**Finding the biaxial strain in the (001) plane that gives Sr3Ru2Br2O5 (I4/mmm) the wanted density of states near the Fermi level**

The goal is a density of states near the Fermi level of 0.623 states/eV per atom for Sr3Ru2Br2O5 (I4/mmm), within 0.003 states/eV per atom. We change the biaxial strain in the (001) plane and calculate the density of states near the Fermi level with PBEsol, using Quantum ESPRESSO. You can run the calculation at -3, -1.5, 0, +1.5 and +3 %, but at no other setting.

We start at −3 %. The result is 0.560 states/eV per atom. The first run used the setting at one end of the range, and its value is too low. Only settings on one side are left. The next run uses −1.5 %. It gives 0.615 states/eV per atom. That was the right direction, but we are not there yet. Next we run at +1.5 %. It gives 0.641 states/eV per atom. A linear estimate from the last two runs gives about −0.6 %. The nearest setting available is 0 %. There we get 0.622 states/eV per atom. With 0.622 states/eV per atom at 0 %, the target is met. In total we made four runs.